Among 10 crystals of two elements, the one with a volume per atom of 9.3 Å³, within 0.6 Å³, is sought. The volume per atom is calculated with BLYP+D4 in the unnamed code for one candidate at a time. The following table gives the known mean atomic mass of every candidate.

| candidate | structure | mean atomic mass (u) |
|---|---|---|
| MgO2 | Pa-3 | 19 |
| CdO | rock salt | 64 |
| MgS | rock salt | 28 |
| HgS | zinc blende | 116 |
| Bi2Se3 | R-3m | 131 |
| InP | zinc blende | 73 |
| SbAs | R3m | 98 |
| CdS | zinc blende | 72 |
| Ta2O5 | I4/mmm | 63 |
| LaBi | rock salt | 174 |

Candidates are selected using a trend found in earlier results for crystals of two elements: those with a higher mean atomic mass mostly have a larger volume per atom.

1. The calculation of Bi2Se3 is carried out first and gives 28.7 Å³.
2. A lower mean atomic mass is sought in the next candidate because the last result lies above the target. This leads to MgO2, with 19 u, which gives 9.6 Å³.

For MgO2, the calculated value of 9.6 Å³ is sufficiently close to the target, so no further candidates are needed.